The target is a volume per atom of 18.683 Å³ for ScAg (CsCl type), within 0.090 Å³. The setting to vary is pressure. Each run uses PET-MAD-S 1.6 in UPET. The settings at which a calculation may be performed are restricted to 0, 2.5, 5, 7.5 and 10 GPa.

A first calculation at 0 GPa gives 20.044 Å³.

So far the result was too high. It is known that pressure lowers the volume per atom. That pointed to 2.5 GPa as the next setting. The run gave 19.450 Å³.

A linear estimate from the last two runs points to about 5.7 GPa. The run at 5 GPa is the nearest possible. Its value is 18.950 Å³.

Draw a straight line through the last two results. It meets the target near 6.3 GPa. The closest setting is 7.5 GPa, which gives 18.506 Å³.

The search ends without a match. 5 GPa and 7.5 GPa are neighbouring settings. Their results bracket 18.683 Å³. Both miss the tolerance. 7.5 GPa comes closest, with 18.506 Å³. Linear interpolation puts the target at about 6.5 GPa.